At which biaxial strain in the (001) plane does the mean nearest-neighbour distance of HfTiO4 (I-4m2) come to 1.9822 Å, within 0.0010 Å? The question was answered with PBE calculations carried out in CP2K. Runs are available at -2.4, -1.6, -0.8 and 0 % and at no other settings, which means the setting in question can only be one of these.

A first calculation at 0 % yields 1.9935 Å.

It is known that stretching a crystal usually moves its atoms apart. With the current value too high, this pointed the search toward -1.6 %, and the run there gave 1.9819 Å.

The result is within the tolerance of the target, which concludes the search.